We look for the biaxial strain in the (001) plane that brings the mean nearest-neighbour distance of LuAu (CsCl type) to 3.0640 Å, to within 0.0020 Å, calculating with r2SCAN in the unnamed plane-wave code. Only the settings -1.5, 0, +1.5 and +3 % were available for the calculations.

We start at 0 %, which gives 3.0357 Å. The value so far is too low. Since stretching a crystal usually moves its atoms apart, the next setting should lie on the side that corrects this, so we try +1.5 %, which gives 3.0497 Å. From the last two runs, a linear estimate gives about +3.0 %. We take the nearest available setting, +3 %, and obtain 3.0635 Å. Since the result now agrees with the target within the tolerance, no further runs are needed.